Finding a crystal with a target mean nearest-neighbour distance among crystals of three elements

We want to find, among 10 crystals of three elements, one with a mean nearest-neighbour distance of 2.11 Å (within 0.03 Å). Each candidate is calculated in turn using MACE-MPA-0+D3(BJ) in MACE. The mean atomic mass is already known for every candidate, as listed below.

```
candidate,mean atomic mass (u)
NbAsO4 (Pmn2_1),39
Mg7ZnO8 (P2/m),23
Li3PO4 (Pmn2_1),14
Al6GaP7 (Cm),32
In5SbAs4 (I-4m2),100
Rb2PtCl4 (P4/mmm),73
TiGeO4 (Pmn2_1),31
GaIn3As4 (Amm2),89
Sb3AsSe6 (Cm),91
YScO3 (R32),36
```

Among crystals of three elements, the earlier results show a trend: a higher mean atomic mass mostly comes with a larger mean nearest-neighbour distance. This tells us where to look. The first candidate is Sb3AsSe6, with a mean nearest-neighbour distance of 2.78 Å. The value is above the target. A crystal with a lower mean atomic mass is needed, so I took YScO3 (mean atomic mass of 36 u), and it gives 2.16 Å. From a straight line through the two most recent results, the target should sit at a mean atomic mass of about 32 u. The best match left is Al6GaP7 at 32 u, giving 2.36 Å. With Al6GaP7 the value went the wrong way, contrary to the expected trend. The mean atomic mass clearly does not determine everything. Since the result is too high, I moved to a crystal with a lower mean atomic mass, namely Li3PO4 (14 u), which gives 1.70 Å. A linear estimate based on the last two results points to a mean atomic mass of around 25 u. I took Mg7ZnO8, whose mean atomic mass of 23 u is closest, and got 2.10 Å. That does it: Mg7ZnO8 gives 2.10 Å, close enough to 2.11 Å. The search took five runs.